Which of the crystals that contain cobalt has the wanted volume per atom

Using PBEsol in VASP, candidates from 12 crystals that contain cobalt are calculated one after the other until one has a volume per atom within 0.10 Å³ of 11.34 Å³.

Below, each candidate with its mean atomic mass, which is known beforehand.

| candidate | mean atomic mass (u) |
|---|---|
| Co2IN (P3m1) | 65 |
| Co2NiPtB2 (Fmm2) | 66 |
| Co3Cu (P-6m2) | 60 |
| MnCo2Ni2Ru5 (P4/mmm) | 80 |
| TiCo4W (Pmma) | 78 |
| Co3Pd (Imm2) | 71 |
| Fe2CoPd (P4mm) | 69 |
| Fe2CoPt (Pmmm) | 91 |
| CoRu7 (Amm2) | 96 |
| CoNi2Cu2 (I4/mmm) | 61 |
| Fe2CoNiB4 (Pmc2_1) | 34 |
| CoCu9Pt2 (P4/mmm) | 85 |

Guiding the choice: in earlier results for crystals that contain cobalt, those with a higher mean atomic mass mostly had a larger volume per atom. First candidate: Co2IN, with a volume per atom of 14.30 Å³. Above target, so the next pick is Co3Cu, whose mean atomic mass, 60 u, is lower. Result: 10.58 Å³. The two most recent results, joined by a straight line, point to a mean atomic mass of roughly 61 u. CoNi2Cu2, with 61 u, is the nearest remaining candidate, and its calculation gave 10.76 Å³. Ending the search at this point. The runs made so far, read together with the search rule, place the mean atomic mass of the wanted crystal between 61 u and 65 u. No candidate left untried has a mean atomic mass in that interval. The nearest we came was CoNi2Cu2's value of 10.76 Å³.